Which share of P replaced by Sb puts the volume per atom of Al2AsP (P3m1) at 21.74 Å³, within 0.20 Å³? Calculations with PET-MAD-S 1.6 in UPET settle it. Runs are only available at 0, 33.3, 66.7 and 100 %.

Starting at 66.7 %: 24.57 Å³.

That is too high, and one run doesn't tell which way to go, so I tried 33.3 %: 23.10 Å³.

Drawing a straight line through the last two results gives about 2 %. At 0 %, the closest setting, the result is 21.73 Å³.

That meets the target: 0 % gives 21.73 Å³, against 21.74 Å³, after three runs.